**Search among crystals that contain tellurium for a target mean nearest-neighbour distance**

This search looked among 12 crystals that contain tellurium for one with a mean nearest-neighbour distance of 2.7614 Å, within 0.0200 Å, calculating one candidate after another with r2SCAN in VASP 6.6.1. The table below lists the known mean atomic mass of each candidate.

| candidate | structure | mean atomic mass (u) |
|---|---|---|
| GeSnTeS | P4/mmm | 87.75 |
| Zn4Te2SeS | C2/m | 78.47 |
| Cd6TeS5 | Cm | 80.20 |
| NbTe | NiAs type | 110.25 |
| BiAs3Te4Se2 | Imm2 | 110.21 |
| Cd3Hg2Te4Se | I-4m2 | 132.78 |
| CaTeO4 | I4_1/a | 38.61 |
| Cd2Hg6Te6SeS | Pm | 144.06 |
| Zn3CdTe3Se | R3m | 96.29 |
| In2TeO | Ima2 | 93.31 |
| Sb3As5Te6 | Pm | 107.53 |
| PtGe2Te3 | Immm | 120.52 |

The choice was guided by earlier results for crystals that contain tellurium, in which a higher mean atomic mass mostly went with a larger mean nearest-neighbour distance.

The search began with BiAs3Te4Se2, which gave 2.8731 Å.

The result was too high. Next came In2TeO, with a lower mean atomic mass of 93.31 u, which gave 2.3941 Å.

Drawing a straight line through the last two results gave a mean atomic mass of about 106.27 u. Sb3As5Te6, at 107.53 u, was closest among those left and gave 2.7526 Å.

This was the crystal that was sought, and the search stopped after three runs.